Which pressure gives Ge5Te3Se2 (R-3m) a lattice parameter c of 49.5494 Å, within 0.0300 Å? We answer this with PBEsol calculations in VASP 6.6.1. We restrict the search to 0, 0.5, 1, 1.5 and 2 GPa, since these are the only settings at which a run is possible.

The first run, at 0 GPa, gives 49.8421 Å. So far the result is too high. We know that pressure usually shortens the lattice parameters. This points us to 0.5 GPa, and the run there gives 49.7011 Å. The last two runs, joined by a straight line, put the target at about 1.04 GPa. We take 1 GPa as the nearest setting and find 49.5654 Å. This is within the tolerance, so the search stops here.